### Selection of crystals of space group Amm2 by band gap

Among 11 crystals of space group Amm2, one is sought whose band gap equals 1.102 eV, to within 0.100 eV. Candidates are calculated one after another with PBEsol, using VASP. The candidates and their known values of the mean atomic mass are presented in the following table.

```
candidate      mean atomic mass (u)
Li2Ga4CuAgS8                   45.0
TaRuW                         155.3
Zr3HfO8                        48.3
Ti2TaNiPd2Ge3                  85.1
RbBC7                          20.0
Zn3GaNi3As                     64.6
FeWSi2                         74.0
Mg3ZnS3O                       31.3
Li8SiSnO8                      18.4
V2Mo2Si5Ge3                    54.3
Mg4AsBrCl4                     39.4
```

Earlier results for crystals of space group Amm2 show that those with a higher mean atomic mass mostly have a smaller band gap, and this tendency guides the choice of candidates.

For FeWSi2, the first candidate, the band gap is found to be 0.000 eV.

Because this value is below the target, the next calculation concerns Li2Ga4CuAgS8, whose mean atomic mass is lower, at 45.0 u. It returns 1.164 eV.

Accordingly, this is the crystal sought, and no further candidates need to be examined.